Finding the pressure that gives Ga2TeS (P4/mmm) a chosen density

Our task is to find the pressure for which the density of Ga2TeS (P4/mmm) comes to 6.03 g/cm³, allowing a deviation of 0.02 g/cm³. The calculations are done with LDA in CP2K 2026.2. The available settings are 0, 1, 2, 3 and 4 GPa. Any answer therefore has to be one of these values.

At 0 GPa, the starting point, the calculation yields 5.95 g/cm³.

The result so far is too low. Since pressure raises the density, the next setting should lie on the side that corrects this, so we ran 1 GPa, which gave 6.03 g/cm³.

The value is within the tolerance, which completes the search after two runs.